### On the thickness of a film with (100) faces required for a given work function of HfSi (Pnma)

Calculations with LDA, performed in SIESTA, are used to determine the thickness of a film with (100) faces at which HfSi (Pnma) attains a work function of 2.665 eV, to within 0.009 eV. The geometries were not optimised in this step, having previously been relaxed with PBEsol. The set of settings at which calculations were possible is limited to 3.4, 6.8, 10.2 and 13.6 Å.

At 6.8 Å, the initial run yields 2.740 eV. The result exceeds the target, but one run alone does not show which way to move. A second run at 13.6 Å gives 2.663 eV. With this result inside the tolerance, the search is complete after two runs.